The task is to find the biaxial strain in the (001) plane at which the band gap of ZnO (rock salt) reaches 0.54 eV, within 0.02 eV. Calculations with PBE+D3(BJ) in GPAW 26.7.0 answer this. Calculations are available only at 0, +1.5, +3 and +4.5 %.

At +3 %, the first run gives 0.63 eV.

This is above the target. A second point is needed to see the trend. At +4.5 % the value is 0.55 eV. The tolerance is met. The search took two runs in total.